Among 13 crystals of space group P3m1 that contain nitrogen, a crystal with a formation energy of -0.7009 eV/atom, within 0.0700 eV/atom, was sought. Candidates were calculated one after another using PBEsol in VASP.

The following values of volume per atom, one per candidate, came from earlier calculations.

| candidate | volume per atom (Å³) |
|---|---|
| AlIn2As2N | 21.9 |
| MnSnPN | 16.1 |
| MnSiN2 | 9.5 |
| TiNbN | 12.7 |
| AlInSbN | 21.4 |
| Ga3AsN2 | 14.6 |
| LaScAlN3 | 12.2 |
| CdSnPN | 19.8 |
| ZrTiVN3 | 9.8 |
| Al4In2PN5 | 13.5 |
| YAl2Ga3N6 | 12.0 |
| In4AsN3 | 18.1 |
| HfTiN2 | 10.4 |

Earlier results for crystals of space group P3m1 that contain nitrogen showed that those with a larger volume per atom mostly had a higher formation energy. This guided the choice of candidates. The first candidate was AlInSbN, with a formation energy of -0.0058 eV/atom. The value was too high. The search moved to a smaller volume per atom with In4AsN3 (18.1 Å³), which gave 0.0736 eV/atom. Against the rule of thumb, the value for In4AsN3 lay further from the target, so volume per atom was not all that counted. More candidates followed. Since the last result exceeded the target, Al4In2PN5 was tried next, as its volume per atom of 13.5 Å³ was smaller. It gave -0.7225 eV/atom. With a result within the tolerance around the target of -0.7009 eV/atom, this crystal was taken as the match after three runs.